# Target mean nearest-neighbour distance of AlGaIn2As4 (Pmm2): scan over biaxial strain in the (010) plane

The aim was to find the biaxial strain in the (010) plane at which the mean nearest-neighbour distance of AlGaIn2As4 (Pmm2) reached 2.5264 Å, within 0.0020 Å. This was answered with PBEsol calculations in VASP 6.6.1. Only the settings 0, +1.2, +2.4 and +3.6 % were available for the runs.

The run at +3.6 % came first and gave 2.5600 Å. The value so far was too high. Since stretching a crystal usually moves its atoms apart, the next run used +1.2 %, which gave 2.5396 Å.

A straight line through the last two runs reached the target at about −0.4 %. The nearest setting available, 0 %, gave 2.5274 Å. With this the target was reached within the tolerance. The search took three runs in total.